The question is at which pressure the maximum zone-centre phonon frequency without LO shift of FeCo (CsCl type) reaches 223 cm⁻¹, within 1 cm⁻¹. This can be answered with calculations using MACE-MPA-0 in MACE. Only the following settings can be run: 0, 3, 6 and 12 GPa.

The first calculation is at 12 GPa and yields 239 cm⁻¹.
The first run used a setting at one end of the range, and its value came out too high. That leaves only the settings on one side, so the next run uses 6 GPa. It gives 231 cm⁻¹.
From a straight line through the two most recent results, the target should be at about 0.0 GPa. The run at 0 GPa, as close as possible to that, gives 223 cm⁻¹.
This result is close enough to 223 cm⁻¹, and the search ends after three runs.